Among 12 crystals of space group P-4m2, one with a minimum direct gap of 0.48 eV, within 0.10 eV, is wanted. The calculations are done with r2SCAN in VASP, candidate by candidate. The structures used here come from an earlier relaxation with PBEsol, not with the method of the present calculations.

We already have the mean atomic mass for all candidates, as listed below.

| candidate | mean atomic mass (u) |
|---|---|
| Li4Ti2SiSnO10 | 24 |
| HfTiO4 | 48 |
| ZrHf2TiO8 | 52 |
| Cd4TeSeS2 | 90 |
| TaAlO4 | 45 |
| Ga2AsP | 61 |
| Cs2Sn2I3Cl3 | 99 |
| Li4Ti2SiGeO10 | 21 |
| Li4Ti2SiPbO10 | 29 |
| BeHgS2 | 68 |
| TiSiC2 | 25 |
| ScZnAlC2 | 32 |

Among crystals of space group P-4m2, earlier results suggest that the minimum direct gap is mostly smaller when the mean atomic mass is higher. The search makes use of this trend.

A first calculation for Li4Ti2SiGeO10 gives 4.27 eV. Too high. The next choice is Cs2Sn2I3Cl3, with a higher mean atomic mass of 99 u, and it yields 0.43 eV. The search ends here, as this crystal matches what we were looking for.